### Finding the pressure that gives VCoB2 (I-4m2) a chosen volume per atom

Calculations with PBEsol in the unnamed code are used to answer one question: at which pressure does VCoB2 (I-4m2) reach a volume per atom of 8.16 Å³, within 0.01 Å³? The available settings are limited to 0, 2.5, 5 and 7.5 GPa. Other settings cannot be computed.

Our first run is at 0 GPa. It yields 8.23 Å³. Here the result is too high. Since pressure lowers the volume per atom, we can tell where to look rather than guess. The next run uses 2.5 GPa, and it yields 8.16 Å³. At 2.5 GPa we obtain 8.16 Å³, and the target is met. In total the search took two runs.